Finding the number of layers at which SnSeS (P3m1) reaches a set band gap

The band gap of SnSeS (P3m1) should reach 1.12 eV within 0.02 eV. The number of layers is varied to find the point. Method: HSE03, program: VASP. Structures come from an earlier relaxation with PBE+D3(BJ). The available settings are 1, 2, 3 and 5 layers. No others can be run.

The search starts at 2 layers, which gives 1.33 eV.

This is too high. One run does not show which way to go, so a second run is made at 5 layers. It gives 1.13 eV. The value is within the tolerance. The target was 1.12 eV. Runs made: two runs.